Which of 9 single layers that contain sulfur has an electron affinity of 5.816 eV, within 0.070 eV? To find out, we run PBE calculations in GPAW, one candidate per run. For the structures, we used ones already relaxed with r2SCAN, a separate method from the one used here.

Here is the band gap for every candidate, taken from earlier calculations:

```
candidate  band gap (eV)
CrPS4                0.9
Cr2AsPS8             0.4
TiSn3S8              0.5
CrAsS4               0.3
ZrSn3S8              0.7
WMoSeS3              1.6
Al4Se3S              2.0
ZrSn2S6              0.9
HfSn3S8              0.8
```

Going by earlier results for single layers that contain sulfur, those whose band gap is larger mostly have an electron affinity that is smaller. That steers the next pick. First up is Al4Se3S, at 3.893 eV. This undershoots. The search turns to ZrSn3S8, whose band gap is smaller at 0.7 eV. The result is 5.838 eV. So the search is over, since this crystal is the one being looked for.